## MgTi2O5 (Cmcm): adjusting the shear strain between [010] and [001] to reach a set mean nearest-neighbour distance

For MgTi2O5 (Cmcm), we look for the shear strain between [010] and [001] at which the mean nearest-neighbour distance comes to 1.887 Å, allowing a deviation of 0.001 Å. Each run uses rigid-ion Morse in LAMMPS 22 Jul 2025. Calculations are available only at the following settings: 0, +2.25, +4.5 and +6.75 %.

At +6.75 %, the first result is 1.873 Å.

Our first choice was an extreme setting, and it produced a value that is too low. Only one side of the range is left to search. Running +2.25 % gives 1.882 Å.

Drawing a straight line through the last two points gives an estimate of about -0.3 %. We run the nearest setting, 0 %, and get 1.886 Å.

With this result inside the tolerance, the search ends after three runs.